### Screening crystals that contain sulfur for a target density

Aim: a crystal among 8 crystals that contain sulfur with a density of 4.6 g/cm³, within 0.1 g/cm³. Method: PET-OMat-S in UPET, one candidate at a time.

Known beforehand is the mean atomic mass of each candidate, as listed here:

```
candidate           mean atomic mass (u)
Mg3HgTe3S (Pmm2)                    86.0
Mg7Zn2CdSe4S6 (P1)                  46.1
Hg2TeS (P-4m2)                     140.2
NaGaS2 (I-42d)                      39.2
ZnCdSeS (P3m1)                      72.2
LiGa2CuS4 (I-4)                     42.3
ZnAlPS (R3m)                        38.8
LiSbS2 (P2_1/m)                     48.2
```

For crystals that contain sulfur, earlier results show the mean atomic mass and the density mostly rising together: a higher mean atomic mass, a higher density. I choose the candidates with this in mind.

The first candidate is Hg2TeS, which gives 7.3 g/cm³. With the result above the target, I go to a lower mean atomic mass and calculate ZnCdSeS (72.2 u). It gives 4.8 g/cm³. The last value is too high. I continue with LiSbS2, whose mean atomic mass of 48.2 u is lower, and get 3.7 g/cm³. After three runs I end the search here. By the results so far and the rule I followed, the mean atomic mass of the wanted crystal should lie between 48.2 u and 72.2 u. None of the remaining candidates has a value in that range. The nearest I came was 4.8 g/cm³, for ZnCdSeS.